Out of 12 crystals of the CdI2 type, we want the one with a density of 2.885 g/cm³, within 0.200 g/cm³. Candidates are calculated in turn with LDA, using Quantum ESPRESSO. This table gives the known mean atomic mass for every candidate.

| candidate | mean atomic mass (u) |
|---|---|
| Ti2O | 37.2 |
| ZrTe2 | 115.5 |
| NbTe2 | 116.0 |
| NbS2 | 52.3 |
| TaSe2 | 113.0 |
| VSe2 | 69.6 |
| PtTe2 | 150.1 |
| NbSe2 | 83.6 |
| Ti2N | 36.6 |
| BaSi2 | 64.5 |
| SiS2 | 30.7 |
| Co2Pd | 74.8 |

In earlier results for crystals of the CdI2 type, the density was mostly higher where the mean atomic mass was higher. This tells us which candidate to try next.

1. Starting with VSe2, we get 6.382 g/cm³.
2. Since that is too high, we choose SiS2, with a lower mean atomic mass of 30.7 u, and obtain 2.926 g/cm³.

That matches the target 2.885 g/cm³ within the tolerance, so this is the crystal we wanted.